### Which of the crystals of space group I-42m has the wanted formation energy

Using PBEsol in VASP, we calculate the formation energy of 15 crystals of space group I-42m one by one until one reaches -3.0126 eV/atom, within 0.1000 eV/atom.

The table below lists the volume per atom of each candidate, taken from earlier calculations.

| candidate | volume per atom (Å³) |
|---|---|
| AlAuHg2S4 | 22.878 |
| Cu2HgGeTe4 | 28.020 |
| Cu3SbSe4 | 22.200 |
| Al3Co4SiGe4 | 14.205 |
| Mg2AlAgTe4 | 31.626 |
| NaTi2BiO6 | 11.305 |
| InCd2CuS4 | 22.732 |
| BaSc2ZrO6 | 12.752 |
| SrHf2PbO6 | 13.544 |
| CaTi2PbO6 | 11.594 |
| AlIn3P4 | 24.009 |
| Cu3SbTe4 | 27.217 |
| TiAg4S4 | 20.935 |
| In2Ag7Au5Sn2 | 18.031 |
| Cu3SbS4 | 18.999 |

Within crystals of space group I-42m, the formation energy has mostly been higher where the volume per atom is larger, according to earlier results. This rule, limited to crystals of space group I-42m, steers the choice of candidates.

1. First calculated is BaSc2ZrO6, and the result is -3.2843 eV/atom.
2. The value is too low. A larger volume per atom should help, so Al3Co4SiGe4 (14.205 Å³) is next. Its result is -0.3126 eV/atom.
3. A linear estimate through the last two results gives a volume per atom of about 12.885 Å³. Next is SrHf2PbO6, with 13.544 Å³, the closest among the remaining candidates. The result is -3.0823 eV/atom.

That is within the tolerance of the target, and this crystal is the one we wanted.